Question: which of 14 crystals that contain fluorine has a minimum direct gap of 3.57 eV, within 0.30 eV? The minimum direct gap is calculated with PBE in GPAW 26.7.0, one candidate at a time. The mean atomic mass is known for all of them. It is listed below.

<table>
<tr><th>candidate</th><th>structure</th><th>mean atomic mass (u)</th></tr>
<tr><td>KF</td><td>rock salt</td><td>29.0</td></tr>
<tr><td>Cs2GaTlI3F3</td><td>R3m</td><td>97.8</td></tr>
<tr><td>AlF3</td><td>R-3c</td><td>21.0</td></tr>
<tr><td>CaF2</td><td>Pmc2_1</td><td>26.0</td></tr>
<tr><td>BeF2</td><td>fluorite</td><td>15.7</td></tr>
<tr><td>BeF2</td><td>P6_222</td><td>15.7</td></tr>
<tr><td>BaBIF4</td><td>F-43m</td><td>50.1</td></tr>
<tr><td>CaZnI2F2</td><td>R-3m</td><td>66.2</td></tr>
<tr><td>CaBPF10</td><td>P-62m</td><td>20.9</td></tr>
<tr><td>LiHF2</td><td>I4/mcm</td><td>11.5</td></tr>
<tr><td>YScF6</td><td>P-3m1</td><td>31.0</td></tr>
<tr><td>AgAuF4</td><td>I4/mcm</td><td>63.5</td></tr>
<tr><td>BaCaF4</td><td>R-3m</td><td>42.2</td></tr>
<tr><td>CaF2</td><td>P4/mmm</td><td>26.0</td></tr>
</table>

In crystals that contain fluorine, the minimum direct gap is mostly smaller where the mean atomic mass is higher. Earlier results show this, and we use it to choose. The first candidate is AlF3. Its minimum direct gap comes out at 7.43 eV. Since the result is too high, the next candidate has a higher mean atomic mass. This is AgAuF4, with 63.5 u. Its result: 1.14 eV. A straight line through the last two results puts the target at a mean atomic mass of about 47.1 u. Of the candidates left, BaBIF4 comes nearest, at 50.1 u. It gives 4.99 eV. After three runs, no crystal was found. The wanted crystal should have a mean atomic mass from 50.1 u to 63.5 u. This follows from the results and from the rule that guided the search. None of the remaining candidates falls in that window. The nearest value came from BaBIF4: 4.99 eV.